**Finding a match for a given effective hole mass in crystals that contain hydrogen**

Task: find which of 9 crystals that contain hydrogen has an effective hole mass of 1.14 mₑ, within 0.06 mₑ. The effective hole mass is calculated for one candidate at a time, with PBEsol+D3 in SIESTA. Earlier runs already give the band gap for all candidates. See the table.

| candidate | structure | band gap (eV) |
|---|---|---|
| SnH5CI2BrN2 | Pm | 0.73 |
| K2HF | P4/mmm | 3.92 |
| Li6HS2I | C2 | 2.87 |
| SnH5CIBr2N2 | Pm | 1.09 |
| K3CdH5 | I4/mcm | 3.37 |
| KH | rock salt | 3.24 |
| Rb4HCl3 | P4/mmm | 3.24 |
| K3ZnH5 | I4/mcm | 3.52 |
| NaH | rock salt | 3.70 |

For crystals that contain hydrogen, earlier results show a trend: those with a larger band gap mostly have a larger effective hole mass. The search uses this. Run 1 is K3CdH5. The effective hole mass comes out at 1.84 mₑ. Too high, so we look for a smaller band gap. Li6HS2I has 2.87 eV. It gives 1.11 mₑ. This is the crystal that was looked for. The search ends after two runs.